### Selecting one of the crystals that contain zinc by its effective electron mass

The effective electron mass of 15 crystals that contain zinc is not yet known. One with 0.19 mₑ, within 0.01 mₑ, is wanted. They are calculated one at a time with r2SCAN+D3(BJ)-ATM in the unnamed code.

The band gap of each candidate is known from earlier calculations. The table lists it.

```
candidate       structure  band gap (eV)
Zn5Se2S3              R3m            2.1
MgZn3Cd2O6             Cm            1.0
Zn2SiGeP4             I-4            1.4
MgZn4S3O2            Imm2            1.4
Mg2Zn2SiSnO8         Imm2            2.7
Mg4Zn3O7             C2/m            3.0
Zn3Al3Sb2AsSe3         Cm            1.1
HfZnO3                R-3            4.6
MgZn3SiSnO8           R3m            2.3
CaMg2ZnCd2O6           Cm            1.8
CaMg2ZnCd2S6           Cm            2.7
HfZn2SnO6              R3            3.1
MgZn2Cd3O6           P31m            0.8
CaMg2ZnCd2Se6          Cm            2.1
Zn8Te2Se3S3          P3m1            0.8
```

Earlier results for crystals that contain zinc show that a larger band gap mostly goes with a larger effective electron mass. This guides the choice among the candidates.

The first candidate is Mg4Zn3O7. Its effective electron mass comes out at 0.31 mₑ.

This is above the target. A candidate with a smaller band gap is needed, and CaMg2ZnCd2O6 (1.8 eV) is chosen. It gives 0.29 mₑ.

The result is above the target, so a crystal with a smaller band gap comes next. This is MgZn2Cd3O6, with 0.8 eV. Its result is 0.17 mₑ.

Joining the last two results with a straight line gives a target band gap of about 1.0 eV. Next is MgZn3Cd2O6, the closest left at 1.0 eV. It gives 0.18 mₑ.

Its value meets the target of 0.19 mₑ. This is the crystal that was looked for.